To find a crystal with a maximum zone-centre phonon frequency without LO shift of 204 cm⁻¹, within 30 cm⁻¹, among 9 crystals that contain tungsten, we calculate the maximum zone-centre phonon frequency without LO shift of the candidates one by one, with PET-OMat-S in UPET. The following table shows the mean atomic mass, which is known for every candidate.

\begin{tabular}{lr}
\hline
candidate & mean atomic mass (u) \\
\hline
W2MoSi4Ge2 (C2) & 80 \\
WP2O8 (Pnnm) & 34 \\
WMoO6 (P6/mmm) & 47 \\
Nb5Cr4W (P4/mmm) & 86 \\
CuIrWMo (Pmm2) & 134 \\
TiVW (Imma) & 94 \\
Ru3W3P2 (Pm) & 115 \\
ReW3 (Immm) & 184 \\
Al3Ru2W3 (Pmm2) & 104 \\
\hline
\end{tabular}

Earlier results for crystals that contain tungsten show that those with a higher mean atomic mass mostly have a lower maximum zone-centre phonon frequency without LO shift, and this guides the choice.

1. For CuIrWMo, the first candidate, the maximum zone-centre phonon frequency without LO shift is 235 cm⁻¹.
2. The result exceeds the target. Next comes ReW3, with a higher mean atomic mass of 184 u, and it gives 201 cm⁻¹.

With this crystal the target of 204 cm⁻¹ is met, and the search ends after two runs.